Among 11 crystals that contain oxygen, one is sought whose volume per atom equals 12.590 Å³ to within 0.100 Å³. Candidates are calculated one by one with PBE in VASP 6.6.1.

The table gives the known mean atomic mass for every candidate.

| candidate | structure | mean atomic mass (u) |
|---|---|---|
| MgZn2CuO4 | Cm | 35.33 |
| SiSn2PbO8 | C2 | 50.06 |
| V4Mn3PbO12 | Im-3 | 38.39 |
| NaTaO3 | Amm2 | 50.39 |
| ScTi2TaO8 | I-4 | 37.47 |
| Ba2TiSnO6 | P4mm | 53.72 |
| Li3Ni2SbO6 | C2/c | 29.66 |
| GaCuO2 | P6_3/mmc | 41.32 |
| Ba2SrNb3O9 | P-3m1 | 52.33 |
| NbWO5 | Amm2 | 50.96 |
| Zr2GeO6 | P-3m1 | 39.01 |

In earlier results for crystals that contain oxygen, the mean atomic mass and the volume per atom mostly rise together: a higher mean atomic mass comes with a larger volume per atom. The search uses this.

The search starts with Ba2TiSnO6, which gives 14.094 Å³. This is too high, so a crystal with a lower mean atomic mass is next: NaTaO3, with 50.39 u. It gives 12.630 Å³. This is the crystal sought. The search ends after two runs.